The goal is a phonon-limited resistivity at 300 K of 85.1 μΩ cm for TaV2 (cubic Laves), within 0.7 μΩ cm. The setting varied is the pressure. Calculations use PBEsol in the unnamed plane-wave code. Only the settings 0, 2, 4 and 6 GPa are available for runs.

Run one uses 6 GPa. It yields 76.5 μΩ cm. The first run used the setting at one end of the range, and its value is too low. Only settings on one side of it remain. The next run uses 4 GPa. It gives 80.0 μΩ cm. The linear estimate through the two latest points is 1.1 GPa. Rounded to an available setting, this is 2 GPa. The calculation there gives 83.5 μΩ cm. The change moved the value toward the target without reaching it. The next run continues in the same direction, at 0 GPa. It gives 86.8 μΩ cm. The target of 85.1 μΩ cm lies between the results for 0 GPa and 2 GPa. These two settings are neighbours in the available range. Neither result is within the tolerance. The closest is 2 GPa, with 83.5 μΩ cm. A straight line between the two results reaches the target at about 1.0 GPa.